Among 8 crystals that contain indium, one is sought whose band gap equals 1.3 eV to within 0.1 eV. Candidates are calculated one by one with PBEsol in VASP. The geometries come from an earlier relaxation with PBE.

The table gives the known mean atomic mass for every candidate.

| candidate | mean atomic mass (u) |
|---|---|
| TaInS2 (P6_3/mmc) | 90.0 |
| GaIn2AsP2 (P4mm) | 72.7 |
| GaInO3 (R3c) | 46.5 |
| AlGa3InP5 (Imm2) | 50.6 |
| In8AuPd (C222) | 122.2 |
| Al2In3P5 (R3m) | 55.3 |
| ScInO3 (R3c) | 41.6 |
| In4Co3Ni3AgPd (Pm) | 85.5 |

The choice is guided by earlier results for crystals that contain indium. In these, a higher mean atomic mass mostly accompanies a smaller band gap. GaIn2AsP2 is calculated first and gives a band gap of 0.0 eV. This is too low, so a crystal with a lower mean atomic mass is next: ScInO3, with 41.6 u. It gives 2.6 eV. A straight line through the last two results puts the target at a mean atomic mass of about 57.1 u. Of the remaining candidates, Al2In3P5 is nearest, with 55.3 u. It gives 1.1 eV. The last two results, taken on a straight line, point to a mean atomic mass near 53.5 u. The next candidate is therefore AlGa3InP5, at 50.6 u, which gives 1.3 eV. The result matches the target of 1.3 eV within the tolerance. This crystal is the one looked for.